### Dependence of the mean nearest-neighbour distance of TiNbO4 (I-4m2) on strain along [110] under uniaxial stress

The aim is to find the strain along [110] under uniaxial stress for which TiNbO4 (I-4m2) has a mean nearest-neighbour distance of 1.9998 Å, to within 0.0005 Å. Calculations with r2SCAN, carried out in VASP 6.6.1, serve this purpose. The set of permitted settings comprises -1.6, -0.8, 0, +0.8 and +1.6 % and nothing beyond these.

A first calculation is carried out at −0.8 % and returns 1.9950 Å. The result so far is too low. The relation that stretching a crystal usually moves its atoms apart determines the side on which the search continues, and the calculation at +0.8 % yields 1.9999 Å. This value lies within the tolerance, and the search concludes. Interpolating between the calculated points, the target of exactly 1.9998 Å would be reached at approximately +0.767 %.